## Selecting one of the crystals that contain barium by its band gap

This section describes how I searched 10 crystals that contain barium for a band gap of 3.58 eV (within 0.10 eV), computing the band gap for each candidate in turn with vdW-DF-C09 in SIESTA. Earlier calculations provide the formation energy for each candidate, as listed in the following table.

\begin{tabular}{lrr}
\hline
candidate & structure & formation energy (eV/atom) \\
\hline
BaPd2Bi2 & P4/mmm & -0.49 \\
Ba2HfTiO6 & Fm-3m & -3.62 \\
BaSrZrTiO6 & Pmm2 & -3.61 \\
BaZrAl4SiGe3 & Pm & -0.28 \\
BaNa2SiS4 & I-42m & -1.55 \\
Ba2RuPbO6 & P4/mmm & -1.99 \\
BaFeCO2 & P4/mmm & -1.07 \\
BaNa2SiSe4 & I-42m & -1.26 \\
BaPbO3 & cubic perovskite & -2.00 \\
Ba2SrHf3O9 & Cmmm & -3.71 \\
\hline
\end{tabular}

For crystals that contain barium, earlier calculations show that the band gap mostly falls as the formation energy rises: a higher formation energy usually comes with a smaller band gap. This guided my choice.

The band gap of Ba2HfTiO6, the first candidate, is 2.42 eV. Since the result falls short of the target, the next candidate has a lower formation energy. I took Ba2SrHf3O9 (-3.71 eV/atom) and obtained 3.54 eV. That is within the tolerance of the target, and I stopped the search at this crystal.